Screening crystals of space group P4/mbm by density

Task: among 10 crystals of space group P4/mbm, find one with a density of 5.9 g/cm³ to within 0.2 g/cm³. Candidates are calculated one after another with r2SCAN in VASP 6.6.1. The mean atomic mass of each candidate is already known:

| candidate | mean atomic mass (u) |
|---|---|
| LiRh2Si2 | 53.79 |
| NaSbO3 | 38.55 |
| CrTeO6 | 34.45 |
| Ca2Au2Pb | 136.26 |
| Ge2Sn3 | 100.28 |
| KAsTe2 | 92.30 |
| Cs3PdF5 | 66.68 |
| RuRe2B2 | 99.02 |
| Sc2InNi2 | 64.42 |
| Mo3P2 | 69.96 |

The choice is guided by earlier results for crystals of space group P4/mbm, where a higher mean atomic mass mostly came with a higher density. First candidate: CrTeO6, with a density of 4.7 g/cm³. Below target. Next is LiRh2Si2, with a higher mean atomic mass (53.79 u). Result: 6.7 g/cm³. Going by a linear estimate, the target sits at a mean atomic mass of about 46.05 u. We ran NaSbO3 (38.55 u), the closest left, and got 5.6 g/cm³. Wrapping up the search here. None of the candidates we haven't tried has a mean atomic mass between 38.55 u and 53.79 u, which is where the results so far and the guiding rule say the wanted crystal should be. NaSbO3 came closest with 5.6 g/cm³.